Suppose we want a crystal with a density of 5.2 g/cm³, give or take 0.1 g/cm³, among 9 crystals that contain aluminium. We calculate the density of the candidates one by one with rigid-ion Morse, using LAMMPS. Here are the candidates with their mean atomic mass, which is known in advance.

| candidate | mean atomic mass (u) |
|---|---|
| SrCa3Al6O13 (R3m) | 25 |
| Al2O3 (P-4m2) | 20 |
| ScAlO3 (C2/c) | 24 |
| ScAlMgO4 (R3m) | 23 |
| CaAl2SnO6 (R32) | 31 |
| Al4Si2GeSnO14 (Cm) | 26 |
| Al4SnO8 (C2/m) | 27 |
| NdAlO3 (cubic perovskite) | 44 |
| Al2O3 (Cmcm) | 20 |

Among crystals that contain aluminium, earlier results show that the density is mostly higher when the mean atomic mass is higher. This guided which candidate we tried. The calculation for Al2O3 (Cmcm), the first candidate, gives 4.2 g/cm³. That is too low. The next candidate should have a higher mean atomic mass, so we choose Al4SnO8, with 27 u, and obtain 4.4 g/cm³. We need to bring the value up, so the next crystal should have a higher mean atomic mass. We pick CaAl2SnO6 (31 u) and get 5.1 g/cm³. That matches the target of 5.2 g/cm³, and so this crystal is the one sought. The search took three runs in total.